At which pressure does the volume per atom of TiN (rock salt) come to 9.378 Å³, within 0.020 Å³? This was answered with PBE calculations in Quantum ESPRESSO 7.5. Runs were possible only at 0, 3, 6, 9 and 12 GPa.

At 9 GPa, the first run gave 9.291 Å³. The value so far was too low. Since pressure lowers the volume per atom, the next run used 6 GPa, which gave 9.382 Å³.

The result fell inside the tolerance, so no further runs were made. The search took two runs. Interpolated between runs, the setting for exactly 9.378 Å³ was about 6.13 GPa.